## Searching for a wanted density across crystals of space group P-31m that contain oxygen

We have 13 crystals of space group P-31m that contain oxygen, and we want to find one with a density of 8.503 g/cm³, within 0.100 g/cm³. The density is calculated with PET-OMat-S in UPET 0.3.1, one candidate at a time.

Before we start, it helps to look at the known mean atomic mass of each candidate, listed below.

| candidate | mean atomic mass (u) |
|---|---|
| BaW2O6 | 66.78 |
| SrPt2O6 | 63.75 |
| Al2GaIn3Cu6O12 | 43.39 |
| CdSb2O6 | 50.21 |
| Ag5Pb2O6 | 80.75 |
| CrP2O6 | 23.33 |
| CoAs2O6 | 33.86 |
| SrSb2O6 | 47.46 |
| CdBi2O6 | 69.60 |
| PbSb2O6 | 60.75 |
| CaRh2O6 | 37.99 |
| BaSb2O6 | 52.98 |
| La2MoO6 | 52.20 |

When we choose among the candidates, a pattern from earlier results helps. In crystals of space group P-31m that contain oxygen, those with a higher mean atomic mass mostly also have a higher density.

1. To begin, we calculate CaRh2O6 and obtain a density of 4.856 g/cm³.
2. Too low. So the next pick has a higher mean atomic mass. Ag5Pb2O6, with 80.75 u, gives 8.463 g/cm³.

This matches the target of 8.503 g/cm³, so this crystal is the one we were looking for. The search took two runs.